Runs with LDA in VASP determine at which pressure the maximum zone-centre phonon frequency without LO shift of Rb2Te (P6_3/mmc) equals 128 cm⁻¹, within 2 cm⁻¹. The available runs cover 0, 1.5, 3, 4.5 and 6 GPa and no other settings.

At 0 GPa, the first calculation yields 116 cm⁻¹. An extreme setting gives the first value, and that value is too low. The search therefore continues on the one remaining side with 3 GPa, which returns 137 cm⁻¹.

From a linear estimate on the last two points, the target lies at about 1.7 GPa. The run at the nearest setting, 1.5 GPa, gives 127 cm⁻¹. The target of 128 cm⁻¹ is met within the tolerance, so no further run is needed.

For reference, the following table lists the runs described above in chronological order.

```
pressure (GPa)  max. phonon at Γ, no LO shift (cm⁻¹)
0                                                116
3                                                137
1.5                                              127
```